### Searching among films with (11-20) faces that contain phosphorus for a given surface energy

Worked exercise: from a list of 14 films with (11-20) faces that contain phosphorus, identify one with a surface energy of 0.543 J/m², give or take 0.020 J/m². The calculations use PET-OMat-S+D3(BJ) in UPET 0.3.1 and are done one by one. We begin with the mean nearest-neighbour distance of each candidate, known from previous calculations and set out below.

```
candidate          crystal structure    film  mean nearest-neighbour distance (Å)
AlGaPN(11-20)                   P3m1   5.3 Å                               1.9764
AlIn3P4(11-20)                  P3m1  10.2 Å                               2.4633
In2AsP(11-20)                    R3m   6.4 Å                               2.5743
In3As2P(11-20)                  P3m1   8.6 Å                               2.5920
Al2GaAsP2(11-20)                P3m1   7.8 Å                               2.3537
Al2PN(11-20)                     R3m   6.9 Å                               1.9715
Ga3AsP2(11-20)                  P3m1   3.9 Å                               2.3334
In4AsP2N(11-20)                  R3m  10.2 Å                               2.4079
InBSbP(11-20)                   P3m1   7.8 Å                               2.1597
In2SbP(11-20)                   P3m1   6.7 Å                               2.6246
Al2InP3(11-20)                  P3m1   4.0 Å                               2.3423
AlGa2In2P5(11-20)                R3m   6.0 Å                               2.4015
AlTlAsP(11-20)                  P3m1   4.1 Å                               2.4189
AlBPN(11-20)                    P3m1   4.7 Å                               1.6871
```

In earlier results for films with (11-20) faces that contain phosphorus, those with a larger mean nearest-neighbour distance have mostly had a lower surface energy, so we choose candidates with this in mind.

1. For the first candidate, Al2GaAsP2(11-20), we obtain a surface energy of 1.015 J/m².
2. Too high, so a larger mean nearest-neighbour distance is wanted. We take In2SbP(11-20) (2.6246 Å), which yields 0.535 J/m².

This crystal is therefore the one we wanted, found after two runs.